Search among films that contain bismuth for a given ionisation energy

The question is which of 8 films that contain bismuth reaches an ionisation energy of 2.9 eV, within 0.1 eV. Each candidate is calculated in turn, with r2SCAN in VASP. Table: band gap for each candidate, from earlier calculations.

```
candidate	crystal structure	film	band gap (eV)
CdBiS2Br(100)	C2/m	13.3 Å	1.167
Li9Bi2Sb(001)	Immm	14.0 Å	1.211
NaBiF4(11-20)	R-3m	6.0 Å	4.193
NbVBi2O8(100)	I-4m2	3.7 Å	3.689
NbSi2BiO8(100)	I-4m2	6.8 Å	2.513
Na3Bi(0001)	P6_3/mmc	19.2 Å	0.446
GaInBiAs(11-20)	R3m	8.8 Å	0.810
BiVO4(001)	I4_1/a	5.8 Å	2.983
```

For films that contain bismuth, earlier results link band gap and ionisation energy. A larger band gap mostly comes with a higher ionisation energy. The choice below follows this. Start with NbSi2BiO8(100). The run gives 6.9 eV. This is too high. The next choice is Na3Bi(0001), whose band gap is smaller, at 0.446 eV. It gives 2.9 eV. This is the crystal we were looking for. No further candidate is needed.